Runs with rVV10 in VASP are used to pin down the number of layers at which the band gap of AuHO2 (Pmn2_1) equals 1.290 eV, to within 0.001 eV. We can run at 1, 2, 3 and 5 layers and at no other settings.

Starting at 2 layers, the result is 1.288 eV. The result falls short of the target, but one run alone says nothing about the direction, so 3 layers is tried next and gives 1.043 eV. Moving that way took us away from the target. At 1 layer, on the other side, the result is 1.290 eV. That is within the tolerance of the target, so the search stops here after three runs.